This entry determines the pressure at which TiRu (CsCl type) attains a change in volume per atom of -3.9 %, within a tolerance of 0.1 %. The calculations use PBEsol and were run in VASP. It should be understood that results can be obtained solely at 2.5, 5, 7.5 and 10 GPa.

At 5 GPa, the starting point, the result is -2.0 %.

This is too high. Since a single run does not show in which direction to proceed, a second run is made at 10 GPa. It gives -3.9 %. It agrees with the target of -3.9 % within the tolerance, which concludes the search.